At which pressure does the lattice parameter c of CuSbSeO (R3m) reach 15.88 Å, within 0.04 Å? We answer this with calculations using PBEsol in VASP 6.6.1. Runs are available at 0, 2, 4 and 8 GPa and at no other settings.

A first calculation at 0 GPa yields 16.10 Å. Our current value is too high. Because pressure usually shortens the lattice parameters, the next run uses 2 GPa, and the result is 15.88 Å. That is within the tolerance, and no further runs are needed.